### Fe2Si (P6_3/mmc): reaching a target density of states near the Fermi level by varying the pressure

The density of states near the Fermi level of Fe2Si (P6_3/mmc) depends on the pressure. We look for the pressure that gives 1.05 states/eV per atom, within 0.01 states/eV per atom. For this we run optB88-vdW calculations in VASP 6.6.1. Structure relaxation was done separately, with PBEsol. The runs are limited to 0, 1.5, 3 and 6 GPa.

We begin with 0 GPa. This gives 1.02 states/eV per atom.

The first run was made at an extreme setting. Its result was too low. That leaves only the settings on one side. The next choice is 3 GPa, which gives 1.05 states/eV per atom. The value lies within the tolerance. We stop after two runs.